The question is which biaxial strain in the (0001) plane gives GaN (wurtzite) a lattice thermal conductivity at 300 K of 238.79 W/(m K), with a tolerance of 2.00 W/(m K). Runs with PET-MAD-S 1.6 in UPET 0.3.1 settle it. The setting must come from the list -2.25, -1.5, -0.75 and 0 %, as these are the only values at which a run is possible.

We start the search at 0 %, which gives 205.89 W/(m K). The search begins at one end of the available settings. The result lies below the target, which points the search inward. The run with -0.75 % follows and gives 222.73 W/(m K).

A straight line through the two latest runs meets the target near -1.47 %. The closest setting on offer is -1.5 %. It returns 237.72 W/(m K). With this value inside the tolerance, the search stops. It takes three runs in all.